Determination of the pressure at which Y2GaInO6 (R3) attains a target volume per atom

Calculations with PBEsol in VASP 6.6.1 were used to find the pressure that brings the volume per atom of Y2GaInO6 (R3) to 12.00 Å³ within 0.05 Å³. Calculations are available only at 0, 4, 8, 12 and 16 GPa.

The first run, at 0 GPa, gives 12.72 Å³. The value obtained so far is too high, and pressure lowers the volume per atom. The search therefore moved to 4 GPa, where the result is 12.42 Å³. A straight line through the last two runs reaches the target at about 9.6 GPa. The nearest available setting is 8 GPa, which gives 12.14 Å³. The last step went in the right direction but not far enough, so the next run was made further on, at 12 GPa. It gives 11.89 Å³. The search ends without a setting within the tolerance. The target of 12.00 Å³ falls between the results at 8 GPa and 12 GPa, which are neighbours. Of these, 12 GPa comes closest with 11.89 Å³. A linear estimate puts the target at about 10.2 GPa.